# Finding the biaxial strain in the (001) plane for a set density in Ga2BP3 (Imm2)

The search varies the biaxial strain in the (001) plane until the density of Ga2BP3 (Imm2) matches 4.07 g/cm³ within 0.02 g/cm³, using PBEsol in the unnamed plane-wave code. Only the settings -3, -1.5, 0, +1.5 and +3 % are available for this search.

At 0 %, the first calculation gives 3.99 g/cm³. The value so far is too low. Since stretching a crystal usually lowers its density, the search moves to -1.5 %, which gives 4.07 g/cm³. This meets the target of 4.07 g/cm³ within the tolerance, so no further run follows.